We looked for a minimum direct gap of 1.061 eV, within 0.040 eV, among 10 crystals that contain selenium. One candidate at a time was calculated with r2SCAN in the unnamed code.

The following table lists the mean atomic mass, which is known for every candidate.

```
candidate,structure,mean atomic mass (u)
BaSe2,C2/c,98
ZrPbSeO2,P4/mmm,82
CaInAgSe3,Cm,83
Zn2HgTe2Se,P3m1,111
Pb2TeSe,C2/m,155
Pb6TeSe5,P-6m2,147
Mg4BeSe5,I-4,50
AlCu2BSe4,I-4,60
Cd2TeSe,P-4m2,108
Zn4TeSe3,P3m1,78
```

The search is guided by a trend seen in earlier results for crystals that contain selenium. In these, a higher mean atomic mass is mostly accompanied by a smaller minimum direct gap.

The first calculation, for CaInAgSe3, gave 0.791 eV.

Since the value was below the target, we chose a crystal with a lower mean atomic mass. The choice was Zn4TeSe3, at 78 u, which gave 1.040 eV.

It is therefore the crystal that was looked for. The search required two runs.